Task: find which of 15 crystals that contain oxygen has a volume per atom of 10.9 Å³ within 0.3 Å³, calculating the volume per atom with SevenNet-0 in SevenNet for one candidate at a time.

The table gives the known mean atomic mass for every candidate.

```
candidate             structure  mean atomic mass (u)
SrHf2PbO6                P4/mmm                  74.8
LiNbO3                      R32                  29.6
La2AlNiO6                P4/mmm                  45.9
GaInO3                      R32                  46.5
SnPbO3         cubic perovskite                  74.8
Sc2AlGaSiO8                  Cm                  26.4
ZnAgSbO4                    I-4                  51.3
Sr2TiNbO6                  I4/m                  41.2
AlSbO4                   P3_121                  35.5
Mg4CuO5                  I4/mmm                  24.1
ZrTiSiSnO8                I-4m2                  34.5
HfSnSO2                  P4/mmm                  72.3
Al2SeO2                  I4/mmm                  33.0
HfRuSnPbO6                F-43m                  70.1
ScAlGa4In2O12                P1                  38.6
```

Earlier results for crystals that contain oxygen show that those with a higher mean atomic mass mostly have a larger volume per atom. This guides the choice.

The first candidate is La2AlNiO6, with a volume per atom of 11.4 Å³.

The result is too high. ScAlGa4In2O12, with the lower mean atomic mass of 38.6 u, follows and gives 12.0 Å³.

ScAlGa4In2O12 contradicts the rule of thumb, moving away from the target. The mean atomic mass is not all that counts, and the search goes on. To come down, the search turns to a lower mean atomic mass: LiNbO3 (mean atomic mass 29.6 u) yields 12.8 Å³.

Against the rule of thumb, LiNbO3 lands further from the target. Mean atomic mass alone does not decide, and the search goes on. To come down, the search turns to a lower mean atomic mass: Mg4CuO5 (mean atomic mass 24.1 u) yields 9.6 Å³.

The last two results, joined by a straight line, point to a mean atomic mass near 26.3 u. Sc2AlGaSiO8, at 26.4 u, comes nearest and gives 10.7 Å³.

This is the crystal sought. The search took five runs.